As3H5O10 (P-1): reaching a target lattice parameter c by varying the share of As replaced by P

Using VASP with r2SCAN+D3(BJ), we search for the share of As replaced by P at which the lattice parameter c of As3H5O10 (P-1) equals 6.875 Å to within 0.010 Å. Calculations can be run only at the settings 0, 33.3, 66.7 and 100 %.

At 0 %, the first calculation yields 7.123 Å.

Too high at the first, end-of-range setting. That leaves settings on one side only. The next, 66.7 %, gives 6.985 Å.

The last step went the right way but not far enough, so we go further, to 100 %. This gives 6.882 Å.

That lies close enough to the target of 6.875 Å, and the search is complete after three runs.